Using PET-MAD-S 1.6 in UPET, the elastic constant C33 is calculated for candidates from 12 crystals that contain lead in turn until one lies within 3.00 GPa of 156.56 GPa.

The table lists the mean nearest-neighbour distance of each candidate, taken from earlier calculations.

```
candidate    structure  mean nearest-neighbour distance (Å)
Si6GePb           P3m1                                2.404
Al2Pb        CdI2 type                                2.914
Si3Ge5Pb2          R3m                                2.486
SnPb2TeSe2      I4/mmm                                3.080
SnPb3Te2Se2        R3m                                3.125
SnPbP2           P-6m2                                2.723
Si5Pb3            P3m1                                2.490
CdPbAs2          I-42d                                2.667
SiSn2Pb          P-4m2                                2.713
GePb2C            P3m1                                2.432
Cs2SnPbI6       P4/mmm                                3.392
SiGe2Pb            R3m                                2.491
```

The candidates are crystals that contain lead. For such crystals that contain lead, earlier results link a larger mean nearest-neighbour distance with a lower elastic constant C33 in most cases. The choice relies on this link.

The search starts with Si3Ge5Pb2, which gives 112.73 GPa.

Below target. Next is Si6GePb, chosen for its smaller mean nearest-neighbour distance (2.404 Å), with the result 157.96 GPa.

This crystal meets the target, which ends the search.